Selecting from point defects in crystals that contain nitrogen by maximum gap near the Fermi level

Which of 11 point defects in crystals that contain nitrogen has a maximum gap near the Fermi level of 1.3 eV, within 0.1 eV? We calculate the maximum gap near the Fermi level candidate by candidate with PBEsol in GPAW 26.7.0.

Earlier calculations give the distance to the site's neighbours for every candidate, as the following table shows.

```
candidate	crystal structure	defect	mean distance to neighbours (Å)
Si5GeN8	Pm	B-doped, cell of 28 atoms	1.6045
Ge3N4	I-43d	O-doped, cell of 28 atoms	1.9348
Si2GeN4	Imma	C-doped, cell of 28 atoms	1.9420
Al2B3N5	R3m	Si-doped, cell of 40 atoms	1.7656
AlBN2	P-4m2	12.5% O, −1% biaxial strain in the (001) plane	1.9115
AlN	rock salt	12.5% C	2.0437
KTiCuN2	P-4m2	16.7% Sr	2.7597
SiGeN2O	Cm	16.7% Al	1.8246
SiGe5N8	Pm	C-doped, cell of 28 atoms	1.8912
Al2PN	Cm	16.7% Zn	1.9848
Ge5SnN8	R-3m	O-doped, cell of 28 atoms	2.1096
```

Among point defects in crystals that contain nitrogen, a larger distance to the site's neighbours has mostly gone together with a smaller maximum gap near the Fermi level in earlier results, and the search makes use of this.

We start with O-doped Ge5SnN8. The calculation gives 0.8 eV. The result lies below the target. We move to a smaller distance to the site's neighbours and choose C-doped Si2GeN4 (1.9420 Å), which yields 1.2 eV. With its value inside the tolerance around the target of 1.3 eV, this crystal completes the search after two runs.